The task is to find the biaxial strain in the (0001) plane at which PdTe2 (CdI2 type) has a c-axis product of resistivity and mean free path of 15.2 ×10⁻¹⁶ Ω m², within 0.1 ×10⁻¹⁶ Ω m². Each trial is a PBEsol calculation in the unnamed code. We are restricted to the settings -2.4, -1.2, 0, +1.2 and +2.4 %, since runs are possible at these and at no others.

The opening run is made at +1.2 %, and it returns 14.5 ×10⁻¹⁶ Ω m².

This is too low, and a single run cannot tell us which way to go, so a second run is made at +2.4 %. It gives 15.2 ×10⁻¹⁶ Ω m².

This lies within the tolerance, so we are finished after two runs.